I looked for the share of Al replaced by In at which the bulk modulus of MgAl (R-3m) comes to 49.7 GPa, within 0.3 GPa, using PET-MAD-S 1.6 in UPET. The setup allows runs at 0, 25, 50, 75 and 100 % and at no other settings.

At 25 %, the first run gives 51.5 GPa. This is above the target, and the direction is not yet known. A second run at 0 % gives 53.8 GPa. Drawing a straight line through the last two results puts the target near 45 %. I ran the nearest setting, 50 %, and got 50.5 GPa.

Right direction, too short a step. Going further, to 100 %, gives 43.9 GPa. The target lies between the results at 50 % and 100 %, so the next run is at 75 %, between them. It gives 49.8 GPa. That is close enough to 49.7 GPa, so no further runs are needed.

The table lists every run from the steps above, in order.

```
share replaced (%)  bulk modulus (GPa)
25                                51.5
0                                 53.8
50                                50.5
100                               43.9
75                                49.8
```